We have 13 sheets that contain bismuth and want one whose interlayer binding energy is 0.3981 J/m², give or take 0.0080 J/m². The interlayer binding energy is calculated with PBE+D3(BJ) in GPAW, one candidate at a time.

Here is the layer spacing of every candidate, as found in earlier calculations.

| candidate | form | layer spacing (Å) |
|---|---|---|
| Bi2TeSe2 | parallel, Se over Se | 10.814 |
| ScBiTeSe2 | parallel, Te over Se | 10.456 |
| Bi2Te2Se | turned 180°, Te over Bi | 10.122 |
| BiAsTeSe2 | parallel, Te over Se | 10.457 |
| MnBi2Te4 | parallel, Te over Bi | 13.807 |
| BiSbTe2Se | turned 180°, Te over Sb | 10.045 |
| Bi2Te3 | turned 180°, Te over Bi | 10.349 |
| Bi2Te2S | parallel, Te over S | 9.813 |
| BiSbTe3 | parallel, Te over Sb | 10.435 |
| BiSbTe2S | turned 180°, Te over S | 9.884 |
| BiSbTeSe2 | turned 180°, Se over Sb | 9.824 |
| Bi2Se3 | parallel, Se over a deeper Se | 9.533 |
| BiSbSe3 | turned 180°, Se over Se | 10.496 |

In earlier results for sheets that contain bismuth, those with a larger layer spacing have tended to show a lower interlayer binding energy, and we use that to choose the next candidate.

Starting with BiAsTeSe2, we get an interlayer binding energy of 0.2559 J/m². The result is below the target, so the next pick has a smaller layer spacing. That is Bi2Se3, with 9.533 Å, and it gives 0.3954 J/m². This crystal meets the target of 0.3981 J/m², which completes the search.